**Tuning the minimum direct gap of Si3Ge3N8 (Pm) by biaxial strain in the (001) plane**

Using GPAW with HSE06@PBE, I looked for the biaxial strain in the (001) plane at which the minimum direct gap of Si3Ge3N8 (Pm) came to 4.687 eV, allowing a deviation of 0.008 eV. The geometries came from an earlier relaxation with PBE. The set of settings open to calculation was -3, -2, -1 and 0 %, and nothing else.

I started at 0 %, which gave 4.512 eV. The result from the first run, made at an end setting, was too low. Because no setting existed past that end, the search could only continue in one direction, and -2 % gave 4.662 eV. Still not far enough, though the direction was right, so I continued to -3 %. That gave 4.683 eV. With that run inside the tolerance, the search was complete after three runs.